We look for the biaxial strain in the (010) plane that brings the effective hole mass of ZrHfN2O (Cm) to 1.17 mₑ, allowing a deviation of 0.02 mₑ. Each run uses LDA in SIESTA 5.4.2. All crystal structures had first been relaxed with r2SCAN, and the calculations start from these. Runs are possible at 0, +1.5, +3 and +4.5 % and at no other setting.

We start at +1.5 %. The result is 0.93 mₑ. Too low so far. To learn which way the value moves, we make a second run at +3 %, which gives 1.03 mₑ. From a straight line through the two latest points, the target should be near +5.1 %. At +4.5 %, the nearest possible setting, we get 1.17 mₑ. That result is close enough to 1.17 mₑ, and the search stops after three runs.